Goal: a density of 10.642 g/cm³ for Gd2GaAu2P (P-6m2), within 0.050 g/cm³, by adjusting the pressure. Calculations: PET-OMat-S, UPET. The only settings available for runs are 0, 2, 4, 6 and 8 GPa.

Starting at 0 GPa, I get 10.349 g/cm³.

The result so far is too low. Since pressure raises the density, I moved to 4 GPa, which gives 10.893 g/cm³.

Drawing a straight line through the last two results puts the target near 2.2 GPa. So next is 2 GPa, giving 10.628 g/cm³.

This meets the target of 10.642 g/cm³ within the tolerance, and I stopped after three runs.